PBEsol calculations in VASP are used to identify, among 11 crystals that contain gallium, a crystal whose volume per atom equals 28.0 Å³ within 0.5 Å³. One candidate is calculated at a time. The following table gives the mean atomic mass of each candidate, which is known in advance.

<table>
<tr><th>candidate</th><th>mean atomic mass (u)</th></tr>
<tr><td>AlGa2BP2N2 (Pm)</td><td>33</td></tr>
<tr><td>GaInBi2Se6 (P-6m2)</td><td>108</td></tr>
<tr><td>Al2GaBAs3N (Amm2)</td><td>47</td></tr>
<tr><td>AlGa7Ag4 (Amm2)</td><td>79</td></tr>
<tr><td>Zr10AlGaSi6 (P-31m)</td><td>65</td></tr>
<tr><td>GaCuTeSe (Cm)</td><td>85</td></tr>
<tr><td>Al3GaSb2As2 (Pm)</td><td>68</td></tr>
<tr><td>Ga2HgS4 (Ama2)</td><td>67</td></tr>
<tr><td>GaIn3Sb2P2 (Fmm2)</td><td>90</td></tr>
<tr><td>TaGa2 (P6/mmm)</td><td>107</td></tr>
<tr><td>Ga3AsP2 (P-3m1)</td><td>58</td></tr>
</table>

For crystals that contain gallium, it is known from earlier results that the volume per atom is mostly larger where the mean atomic mass is higher. This relation is applied when candidates are chosen.

Calculation of the first candidate, GaCuTeSe, gives 20.6 Å³.

A higher mean atomic mass is sought next because the value is too low, and GaInBi2Se6, with a mean atomic mass of 108 u, gives 28.1 Å³.

This crystal is therefore the one sought, and the search was ended after two runs.